# Screening crystals of four elements by minimum direct gap

This search goes through 8 crystals of four elements, calculating one minimum direct gap at a time with PBEsol+D3(BJ) in SIESTA, until one comes within 0.09 eV of 0.48 eV. Before these calculations, the structures had been relaxed with another method, HSE06.

Before the search begins, the mean atomic mass is known for every candidate. The table lists these values.

| candidate | structure | mean atomic mass (u) |
|---|---|---|
| Mg2AlAgS4 | I-42m | 38.96 |
| CuCSN | P6_3mc | 30.41 |
| Ba2ZnAsN | P2_1/m | 85.79 |
| Ba4BiPSe | I4mm | 124.03 |
| Ba4BiPO | I4mm | 115.04 |
| CdCu2SiTe4 | Ama2 | 97.25 |
| Zn4SiSn3P8 | C2 | 55.85 |
| Ba4BiPS | I4mm | 117.33 |

The choice of candidate is guided by earlier results for crystals of four elements, in which a higher mean atomic mass mostly came with a smaller minimum direct gap. The first candidate is Ba4BiPSe, with a minimum direct gap of 0.26 eV. Since the result is below the target, we look for a lower mean atomic mass. Ba4BiPO, at 115.04 u, gives 0.78 eV. Drawing a straight line through the previous two points, the target should be near a mean atomic mass of 120.23 u. The nearest remaining candidate is Ba4BiPS, at 117.33 u, which gives 0.47 eV. This result meets the tolerance, so this crystal is the one we wanted.